Among 13 crystals that contain indium, we look for one with a volume per atom of 29.6 Å³, to within 0.6 Å³. Each candidate is calculated in turn, with PBEsol in VASP 6.6.1. The table below gives the mean atomic mass of each candidate, which is known beforehand.

```
candidate        structure  mean atomic mass (u)
Sc2AlInN4              R3m                  36.0
AlIn4As3N2              Cm                  73.9
AlGa3InAsP4             Cm                  55.0
Ga2InSbAsP          Pmn2_1                  80.3
AlGa3In2N6              Cm                  45.8
Ga3InN4             I4/mmm                  47.5
Mg5In                  R32                  39.4
AlIn7Sb2N6              Pm                  72.4
ScAl2InO6            I-42m                  31.0
InNi                  R-3m                  86.8
In2Si         antifluorite                  85.9
Ga2In3Sb3As2           R3m                  99.9
Al7InN8             P4/mmm                  26.0
```

Earlier results give a guide for crystals that contain indium: when the mean atomic mass is higher, the volume per atom is mostly larger as well. First up is Mg5In, with a volume per atom of 22.3 Å³. The value is too low. Going to a higher mean atomic mass, the next candidate is AlIn7Sb2N6 at 72.4 u, giving 18.9 Å³. The result for AlIn7Sb2N6 moved away from the target, against the rule of thumb, so the mean atomic mass is not all that counts. We carry on with the search. Since the result is below the target, we pick Ga2In3Sb3As2, with a higher mean atomic mass of 99.9 u. Result: 29.8 Å³. This is the crystal we were looking for, found after three runs.